This search looks for the biaxial strain in the (110) plane at which the band gap of SrF2 (fluorite) comes to 6.800 eV, within 0.009 eV, using PBE+D3(BJ) in SIESTA 5.4.2. The search is limited to the settings -1.6, -0.8, 0, +0.8 and +1.6 %.

Starting at 0 %, the calculation gives 6.935 eV. To find the direction after a result above the target, we run at +0.8 % and obtain 6.871 eV.

The last two runs, joined by a straight line, point to roughly +1.69 %. At +1.6 %, the nearest available setting, the result is 6.804 eV. With the result inside the tolerance around the target of 6.800 eV, the search finishes after three runs.